At which biaxial strain in the (0001) plane does the strain normal to the plane of Co3NiGe4 (R3) reach 1.4 %, to within 0.1 %? Calculations with LDA in CP2K can answer that. Not every setting is open to calculation. Runs can be carried out at -1.6, -0.8, +0.8 and +1.6 % only.

To begin with, a calculation at -0.8 % yields 0.6 %. It is well established that a crystal that is stretched in a plane usually gets thinner across it. Given that the current value is too low, -1.6 % is the natural next choice, and it yields 1.4 %. That meets the target within the tolerance, so no further runs are needed.